**Identification among crystals that contain niobium of a crystal with a given transverse speed of sound**

From a set of 14 crystals that contain niobium, a crystal with a transverse speed of sound of 3.50 km/s (tolerance 0.07 km/s) is sought. The calculations are carried out with PET-OMAD-S in UPET, for one candidate at a time.

The mean nearest-neighbour distance of each candidate is known from earlier calculations and is listed below.

| candidate | structure | mean nearest-neighbour distance (Å) |
|---|---|---|
| TiNbWSi6 | P2 | 2.529 |
| TiNb2N3 | Cmcm | 2.154 |
| Ta4Nb2AsPC4 | Cm | 2.197 |
| Ta4NbVN6 | P-6 | 2.063 |
| Nb3Al2W3 | R32 | 2.592 |
| NbAsP | Cm | 2.516 |
| Hf2Ta2NbC5 | Imm2 | 2.231 |
| HfNbC2 | P4/mmm | 2.258 |
| TaNbBi2 | Imm2 | 2.844 |
| NbAl12 | Im-3 | 2.747 |
| HfNb7N8 | Cmmm | 2.169 |
| Hf2Nb2CN3 | P4mm | 2.170 |
| Ta2NbMoP4 | Pmm2 | 2.486 |
| Nb2AsP | Imm2 | 2.540 |

Among crystals that contain niobium, earlier results indicate that a larger mean nearest-neighbour distance mostly goes with a lower transverse speed of sound. The choice of candidates follows this trend.

1. For the first candidate, NbAl12, the calculation yields 3.32 km/s.
2. Too low. The search turns to Nb3Al2W3, whose mean nearest-neighbour distance of 2.592 Å is smaller, and finds 2.74 km/s.
3. For Nb3Al2W3 the value moved in the wrong direction. This indicates that the mean nearest-neighbour distance does not fully determine the result, and the search goes on. With the value too low, HfNbC2 is chosen next for its smaller mean nearest-neighbour distance of 2.258 Å. The calculation returns 3.89 km/s.
4. With the value too high, NbAsP is chosen next for its larger mean nearest-neighbour distance of 2.516 Å. The calculation returns 3.52 km/s.

This is close enough to the target of 3.50 km/s, and the search concludes with this crystal after four runs.